The band gap of SrTiO3 (cubic perovskite) depends on the shear strain between [001] and [110]. We seek the setting that gives 1.71 eV, within 0.01 eV, using calculations with LDA in FLEUR. The geometries were not optimized anew: they had been relaxed beforehand with HSE06. Only the settings 0, +1.5, +3 and +4.5 % may be used for runs. Intermediate values are not accessible.

A first calculation at 0 % gives a value of 1.79 eV. The first run was made at the extreme setting, and the value obtained is too high. Only settings on one side remain, so +1.5 % is taken next. It gives 1.75 eV.

A linear estimate from the last two results places the target near +3.0 %. We therefore run at +3 %, the nearest setting available, and obtain 1.71 eV. The result therefore meets the target within the tolerance. In total, three runs were needed.